Question: at what biaxial strain in its plane does the minimum optical phonon frequency of MoS2 (single layer) reach 268.53 cm⁻¹, within 0.70 cm⁻¹? I answered this with PBE calculations in VASP. There are no runs outside -2.4, -1.2, 0, +1.2 and +2.4 %, so intermediate settings cannot be checked.

The initial calculation at 0 % gives 276.67 cm⁻¹. The value is above target. To find the direction, a second run at −2.4 % gives 282.08 cm⁻¹.

From a linear estimate the target lies at about +3.6 %, so next is +2.4 %, the closest available. It gives 268.31 cm⁻¹. That is close enough to 268.53 cm⁻¹ to be within the tolerance, so no further runs are needed.